For KTaO3 (cubic perovskite), the biaxial strain in the (111) plane giving a mean nearest-neighbour distance of 2.173 Å, within 0.001 Å, was sought. The runs used PBE in CP2K. Runs were available for 0, +0.8, +1.6 and +2.4 %, and only for these.

The search began at +1.6 %, which gave 2.177 Å. The value so far was too high. Because stretching a crystal usually moves its atoms apart, the next run used +0.8 %, which gave 2.172 Å. This was within the tolerance, and the search ended after two runs. Interpolation between the runs put exactly 2.173 Å at about +0.960 %.